**Searching crystals of space group P-3m1 that contain oxygen for a target shear modulus**

We search 17 crystals of space group P-3m1 that contain oxygen for a shear modulus of 26.9 GPa, within 3.0 GPa, calculating one candidate at a time with MACE-MPA-0 in MACE 0.3.16.

Earlier calculations already give the formation energy of each candidate, so we list them here.

| candidate | formation energy (eV/atom) |
|---|---|
| CdCu2GeO4 | -0.91 |
| GaAu2BiO4 | -0.94 |
| Ba3Nb2SnO9 | -2.71 |
| LaSc2BiO6 | -3.05 |
| Sr3Ti2SnO9 | -2.98 |
| LaLuAl2O6 | -3.33 |
| Ba2SrSn3O9 | -2.33 |
| YScAl2O6 | -3.38 |
| BaAu2SnO4 | -1.12 |
| InAu2BiO4 | -0.95 |
| Ba3Ta2SnO9 | -2.85 |
| AlGaHg2O4 | -1.60 |
| LuScIn2O6 | -2.65 |
| LuYAl2O6 | -3.43 |
| Ba3Zr2HfO9 | -3.43 |
| ScGa3O6 | -2.38 |
| YSc2BiO6 | -3.07 |

For crystals of space group P-3m1 that contain oxygen, earlier results tell us something useful: when the formation energy is higher, the shear modulus is mostly lower. So we let the formation energy steer the search. We begin with ScGa3O6 and get 75.5 GPa. The result is above the target, so we go for a higher formation energy. With CdCu2GeO4, at -0.91 eV/atom, we get 26.8 GPa. That matches what we want, so this crystal is our answer.